**Looking through crystals that contain sulfur to match a required band gap**

I wanted to find out which of 10 crystals that contain sulfur had a band gap of 1.58 eV, within 0.05 eV. The candidates were calculated one at a time with rSCAN in GPAW. All crystals had first been relaxed with HSE06, and these structures were then used for the calculations. The mean atomic mass of each candidate was already known and is listed in the following table.

```
candidate    structure  mean atomic mass (u)
Ba2Ca2BiAsS       I4mm                 95.83
AlAuHg2S4        I-42m                 94.17
GaCuS2           I-42d                 49.35
SrAu2SiS4         I222                 79.74
Ba2Ca2BiSbS       I4mm                102.52
AlGa2Ag3S6        P31c                 56.87
Au2SiPbS4         I222                 94.68
Ba2Ca2BiPS        I4mm                 89.55
ScAgS2           I-42d                 54.24
AlAgHg2S4        I-42m                 83.03
```

For crystals that contain sulfur, earlier results had shown that a higher mean atomic mass mostly went with a smaller band gap. The next candidate was chosen with this in mind. I started with AlAgHg2S4, which gave 0.92 eV. Because the result was too low, the search turned to a lower mean atomic mass. AlGa2Ag3S6, with a mean atomic mass of 56.87 u, gave 1.51 eV. A linear estimate based on the last two results gave a mean atomic mass of about 53.77 u. The closest remaining candidate, ScAgS2 at 54.24 u, gave 2.05 eV. The search was stopped because no untried candidate had a mean atomic mass between 54.24 u and 56.87 u, which was the range where the results and the search rule placed the wanted crystal. The nearest value found was 1.51 eV, for AlGa2Ag3S6.